For ZnNiSn2 (P-3m1), we search for the pressure that brings the maximum zone-centre phonon frequency without LO shift to 239.4 cm⁻¹, within 2.0 cm⁻¹. Each run uses PET-OMat-S in UPET 0.3.1. Only the settings 0, 2.5, 5 and 7.5 GPa are available for a run, and the search stays within them.

The search begins at 0 GPa, which gives 222.2 cm⁻¹. The search starts at the end of the available range, but the value there is too low. As a result, every remaining candidate lies on one side, and 5 GPa comes next. It yields 254.3 cm⁻¹. Drawing a straight line through the last two results, we expect the target at about 2.7 GPa. The closest setting we can use is 2.5 GPa, which yields 239.0 cm⁻¹. That is close enough to the target of 239.4 cm⁻¹, and the search ends here.

The following table collects all the runs from this section in the order of calculation.

| pressure (GPa) | max. phonon at Γ, no LO shift (cm⁻¹) |
|---|---|
| 0 | 222.2 |
| 5 | 254.3 |
| 2.5 | 239.0 |